Finding the strain along [100] under uniaxial stress at which SiGe3O8 (P2) has the desired minimum direct gap

For SiGe3O8 (P2), the strain along [100] under uniaxial stress is sought at which the minimum direct gap equals 3.85 eV to within 0.01 eV. The calculations use mBJ in VASP 6.6.1. The structures used were those relaxed previously with PBE, a separate method. The runs are restricted to the settings 0, +1.5, +3 and +4.5 %. Intermediate values cannot be computed.

The first run, at +3 %, gives 3.74 eV. Since the result lies below the target and the direction is not yet known, a second run is made at +4.5 %, giving 3.60 eV.

A linear estimate through the two latest runs gives about +1.8 %. The run at the nearest setting, +1.5 %, yields 3.85 eV. This agrees with the target of 3.85 eV within the tolerance. The search stops.

A summary of the runs, in the sequence in which they were made, is given below.

| strain (%) | minimum direct gap (eV) |
|---|---|
| 3 | 3.74 |
| 4.5 | 3.60 |
| 1.5 | 3.85 |